A crystal with an effective hole mass of 0.911 mₑ, within 0.090 mₑ, was sought among 15 crystals of space group Pm. The effective hole mass was calculated for one candidate after another with PBEsol in Quantum ESPRESSO.

The table below gives the band gap for each candidate, as obtained in earlier calculations.

| candidate | band gap (eV) |
|---|---|
| AlGa7As5P3 | 0.9 |
| Sc2GaBN4 | 1.8 |
| Y3Sc2InN6 | 0.5 |
| AlGa2BN4 | 2.9 |
| Al2GaIn2As5 | 0.4 |
| AlGa2InAs2P2 | 0.9 |
| HfGeSn2O8 | 1.7 |
| MgZn8CdSe10 | 1.1 |
| Ga4Tl4TeSe2S5 | 0.4 |
| YAlGa2P4 | 0.8 |
| YSc4Al3N8 | 0.4 |
| NaLiHf4Bi2O12 | 3.4 |
| Al2GaB5N8 | 3.9 |
| YAl4Ga3N8 | 2.3 |
| Al2Ga4As3P3 | 1.1 |

Among crystals of space group Pm, earlier results indicate that the effective hole mass is mostly larger where the band gap is larger. This served as a guide in the search.

The first candidate taken was Al2GaIn2As5, and its effective hole mass came out as 0.085 mₑ. To bring the result up, HfGeSn2O8 was taken next, as its band gap of 1.7 eV is larger. It gave 2.370 mₑ. The result exceeded the target, and Y3Sc2InN6, whose band gap was 0.5 eV, was chosen for its smaller band gap. It gave 0.438 mₑ. By a linear estimate through the last two results, the target lies at a band gap of about 0.8 eV. Among the remaining candidates, YAlGa2P4 is closest, at 0.8 eV, and gave 0.957 mₑ. The target of 0.911 mₑ is met within the tolerance, so this crystal is the one that was sought.